Here I determine the biaxial strain in the (001) plane at which AlInP2 (P-4m2) reaches a minimum direct gap of 2.36 eV, within 0.01 eV, by calculation with HSE06@PBE in GPAW. Before these calculations, I relaxed the crystal structures with PBE. Only the following settings can be computed: -0.8, 0, +0.8 and +1.6 %.

A first run at 0 % yields 2.34 eV.

The result falls short of the target. I do not yet know the direction, so I try −0.8 % next, giving 2.36 eV.

This is within the tolerance, so the search ends here after two runs.